The question is which of 11 crystals of space group R3 that contain oxygen has an elastic constant C44 of 63 GPa, to within 2 GPa. To answer it, we calculate the elastic constant C44 candidate by candidate, using SevenNet-0 in SevenNet 0.13.0. The table below lists the formation energy for each candidate, taken from earlier calculations.

```
candidate   formation energy (eV/atom)
MgHfZnSnO6                       -2.39
ScGa3O6                          -2.26
ScAlBi2O6                        -2.26
TaNbAg2O6                        -1.91
Mg2ZrGeO6                        -2.59
LiGaSn2O6                        -1.75
LaYSc2O6                         -3.43
Mg2HfSnO6                        -2.66
Ti2CdSnO6                        -2.29
CsKGeH6O6                        -1.36
Y3AlO6                           -3.35
```

Here is a helpful pattern from earlier results: among crystals of space group R3 that contain oxygen, the elastic constant C44 mostly falls as the formation energy rises. So we let the formation energy guide our choice.

Our first candidate, Mg2HfSnO6, gives 83 GPa. That is too high, so next we try a crystal with a higher formation energy: ScGa3O6, whose formation energy is -2.26 eV/atom. It gives 64 GPa. This crystal matches the target of 63 GPa, so we are done after two runs.